**Tuning the uniaxial stress of VMoS4 (P-6m2) by strain along [1-100] under uniaxial stress**

This study addressed the strain along [1-100] under uniaxial stress required for a uniaxial stress of -4.029 GPa in VMoS4 (P-6m2), within 0.400 GPa. The uniaxial stress was calculated with rev-vdW-DF2 using VASP. Only the settings -2, -1, +1 and +2 % were available for the calculations.

At -1 %, the initial run resulted in -1.889 GPa.

Because more stretching needs more tensile stress and the last result was too high, the search proceeded to -2 %. This run gave -3.843 GPa. The target of -4.029 GPa was thus met within the tolerance, and no further runs were made.